This section seeks, among 8 sheets that contain tin, one whose band gap is 0.7 eV within 0.1 eV. Each candidate is calculated in turn with r2SCAN+SOC in the unnamed plane-wave code.

Values of the mean nearest-neighbour distance, known from earlier calculations, are collected below for all candidates.

| candidate | mean nearest-neighbour distance (Å) |
|---|---|
| Sn2AsPCl2 | 2.41 |
| WSn3SeS7 | 2.49 |
| Sn2SbPCl2 | 2.44 |
| ZrSnTe4 | 2.92 |
| ZrHfSnSe6 | 2.69 |
| ZrPtSnSe6 | 2.57 |
| Sn2BiPCl2 | 2.45 |
| NbSnS4 | 2.51 |

As earlier results for sheets that contain tin show, those with a larger mean nearest-neighbour distance tend to have a smaller band gap, which serves as a guide in choosing candidates.

1. With Sn2BiPCl2 as the first candidate, the result is 0.5 eV.
2. The result is too low, so the next candidate should have a smaller mean nearest-neighbour distance: Sn2AsPCl2, at 2.41 Å, which gives 1.9 eV.
3. Drawing a straight line through the last two results places the target near a mean nearest-neighbour distance of 2.44 Å. The closest remaining candidate is Sn2SbPCl2, with 2.44 Å, which yields 1.0 eV.

After three runs, the search ends without a match. Going by the results so far and the rule that guided the search, the wanted crystal should have a mean nearest-neighbour distance between 2.44 Å and 2.45 Å, yet none of the untried candidates falls in that range. The closest result was that of Sn2BiPCl2, with 0.5 eV.